Goal: one of 10 crystals that contain boron with an elastic constant C11 of 407.46 GPa, within 10.00 GPa. Candidates are calculated singly with optB88-vdW in CP2K 2026.2. The table gives the mean nearest-neighbour distance of each candidate, taken from earlier calculations.

\begin{tabular}{lr}
\hline
candidate & mean nearest-neighbour distance (Å) \\
\hline
TiB (rock salt) & 2.2677 \\
InBSb2 (R3m) & 2.4726 \\
B2PN (P-6m2) & 1.6859 \\
LaB6 (Pm-3m) & 1.8609 \\
HfB (rock salt) & 2.4173 \\
BaB6 (Pm-3m) & 1.9546 \\
SrB6 (Pm-3m) & 1.8919 \\
BP (zinc blende) & 1.9727 \\
YB6 (Pm-3m) & 1.8213 \\
Al3BAs2P2 (P3m1) & 2.2698 \\
\hline
\end{tabular}

In earlier results for crystals that contain boron, the elastic constant C11 mostly went down when the mean nearest-neighbour distance went up. This guides the search.

1. I start with Al3BAs2P2, which gives 149.44 GPa.
2. Since this falls short, the next candidate should have a smaller mean nearest-neighbour distance. I choose B2PN, at 1.6859 Å, and get 425.21 GPa.
3. That is too high, so I take a crystal with a larger mean nearest-neighbour distance next: YB6, whose mean nearest-neighbour distance is 1.8213 Å. It gives 454.41 GPa.
4. The rule of thumb fails for YB6: its result is further from the target. So the mean nearest-neighbour distance does not settle it, and I keep searching. Since the value exceeds the target, the next candidate should have a larger mean nearest-neighbour distance. The calculation for SrB6, whose mean nearest-neighbour distance is 1.8919 Å, gives 413.52 GPa.

With this crystal the search is complete after four runs.